We look for the pressure that gives FeF2 (rutile) a band gap of 3.35 eV, within 0.01 eV, using PBE+U calculations in the unnamed plane-wave code. The available runs cover 0, 5, 10 and 15 GPa and nothing in between.

The first run, at 10 GPa, gives 3.29 eV.

The value is below the target. One point gives no direction, so we try 15 GPa next and get 3.35 eV. This result falls inside the tolerance, and the search stops here.